Screening crystals that contain tantalum for a given band gap

The aim is to find, among 10 crystals that contain tantalum, one with a band gap of 3.365 eV to within 0.100 eV. Each candidate is calculated in turn with HSEsol in VASP. Before these calculations, all structures were relaxed with a different method, PBEsol.

The known mean atomic mass of all candidates is listed in the following table.

| candidate | structure | mean atomic mass (u) |
|---|---|---|
| Ta2Pb2O7 | Fd-3m | 81 |
| TaAlO4 | P-4m2 | 45 |
| ScTaSi2O8 | I-4m2 | 34 |
| Ba2ScTaO6 | Pmm2 | 60 |
| LaTaO4 | C2/m | 64 |
| ScTaO4 | P-1 | 48 |
| Ta2SbAsO8 | P1 | 57 |
| Li4TaNbVBiO12 | R3 | 38 |
| Ta3NbP4 | C2 | 95 |
| ScTaSiGeO8 | I-4m2 | 38 |

Candidates are chosen using a trend seen in earlier results for crystals that contain tantalum. Those with a higher mean atomic mass mostly show a smaller band gap. We begin with Ba2ScTaO6, which gives 2.404 eV. Since the value is below the target, we turn to ScTaO4, with a lower mean atomic mass of 48 u. It returns 4.920 eV. Linear estimate from the last two results: a mean atomic mass of about 55 u. The nearest remaining candidate, Ta2SbAsO8 at 57 u, gives 3.421 eV. That meets the target of 3.365 eV within the tolerance. The search ends here, after three runs.